The question addressed here is which of 11 crystals of two elements reaches a volume per atom of 21.2 Å³, allowing a deviation of 0.8 Å³. Candidates were calculated singly with RPBE in SIESTA. Each candidate is listed below together with its known mean atomic mass.

| candidate | structure | mean atomic mass (u) |
|---|---|---|
| GaF | P4/mmm | 44.4 |
| Hg2Te | CdI2 type | 176.3 |
| GaSb | zinc blende | 95.7 |
| TiO2 | P4_2/mnm | 26.6 |
| ZnS | P6_3mc | 48.7 |
| SnSb | rock salt | 120.2 |
| HfN | rock salt | 96.2 |
| CdS | wurtzite | 72.2 |
| InP | zinc blende | 72.9 |
| CdS | zinc blende | 72.2 |
| BAs | CsCl type | 42.9 |

In earlier results for crystals of two elements, crystals with a higher mean atomic mass have mostly shown a larger volume per atom. This observation is used to choose among the candidates.

The value obtained for BAs, the starting candidate, is 13.5 Å³. To raise the result, a candidate with a higher mean atomic mass is needed. InP, at 72.9 u, gives 27.4 Å³. Linear estimate from the last two results: a mean atomic mass of about 59.5 u. The closest remaining candidate is ZnS, at 48.7 u. It gives 21.4 Å³. The result falls within the tolerance, so this crystal is the one that was looked for, and the search ends after three runs.